Which of 13 point defects in crystals that contain hydrogen has a substitution energy of 1.5 eV, within 0.2 eV? We calculate the substitution energy with r2SCAN in the unnamed code, one candidate at a time.

From earlier calculations we already know the distance to the site's neighbours of every candidate. Here they are:

```
candidate,crystal structure,defect,mean distance to neighbours (Å)
AlHO2,Pa-3,"F-doped, cell of 32 atoms",1.53
CsCaH3,R-3m,"Lu-doped, −1% biaxial strain in the (111) plane, cell of 35 atoms",2.12
ZnH4SeN2,P2_1,"In-doped, cell of 32 atoms",2.37
AcH2,fluorite,"F-doped, cell of 48 atoms",2.61
InHO2,Pmn2_1,"F-doped, cell of 32 atoms",1.73
ZrH2,I4/mmm,"O-doped, cell of 48 atoms",2.18
Li4HN,I4_1/a,"O-doped, cell of 24 atoms",2.05
SrHBr,P4/nmm,"Cl-doped, cell of 48 atoms",3.21
Ba3SrH6Se12N2,P-6,"P-doped, cell of 24 atoms",1.63
LiH,rock salt,"Mn-doped, cell of 54 atoms",1.75
Th2GaH4,I4/mcm,"Sn-doped, cell of 42 atoms",3.21
ZrTiH2,Pmmm,"W-doped, cell of 32 atoms",1.84
NaHO,P2_1/m,"Sr-doped, cell of 48 atoms",2.67
```

We pick candidates with one trend in mind. In earlier results for point defects in crystals that contain hydrogen, a larger distance to the site's neighbours mostly came with a lower substitution energy.

1. Our first run is for F-doped AcH2, which gives −4.9 eV.
2. Too low. Next is F-doped AlHO2, whose distance to the site's neighbours is smaller, at 1.53 Å. Its result is 3.2 eV.
3. Drawing a straight line through the last two points, we expect the target at a distance to the site's neighbours of about 1.76 Å. We pick Mn-doped LiH, whose distance to the site's neighbours of 1.75 Å is nearest, and get 1.8 eV.
4. Fitting a straight line through the last two results, the target lies near a distance to the site's neighbours of 1.80 Å. So we try W-doped ZrTiH2, with a distance to the site's neighbours of 1.84 Å, and obtain 1.6 eV.

The result is within the tolerance, and this crystal is the one the search was after.